With LAK in VASP, 10 crystals that contain ruthenium are calculated one at a time until a density of states near the Fermi level within 0.040 states/eV per atom of 1.158 states/eV per atom is found. The structures used here come from an earlier relaxation carried out with PBEsol. For each candidate the mean atomic mass is known in advance. The table gives these values.

| candidate | structure | mean atomic mass (u) |
|---|---|---|
| NiRu3Si4 | R3 | 59 |
| NiRhRu2 | Pmmm | 91 |
| Ti2CuRu | P4mm | 65 |
| Ru3Mo | Imm2 | 100 |
| CoRu2Mo | P-6m2 | 89 |
| Ba2TaRuO6 | P4/mmm | 65 |
| Ru6SiGe | R-3m | 88 |
| CoPdRuSi6 | Imm2 | 48 |
| NiCuRu | I4mm | 74 |
| ZrRuPb2O6 | P4/mmm | 70 |

Within crystals that contain ruthenium, the mean atomic mass and the density of states near the Fermi level have so far tended to rise together, those with a higher mean atomic mass mostly having a higher density of states near the Fermi level. This informs the selection.

The first candidate is NiRu3Si4, and its density of states near the Fermi level comes out at 0.605 states/eV per atom.

Below target. Next: Ru6SiGe, higher mean atomic mass (88 u). Result: 1.156 states/eV per atom.

That identifies the crystal in question, and the search stops here.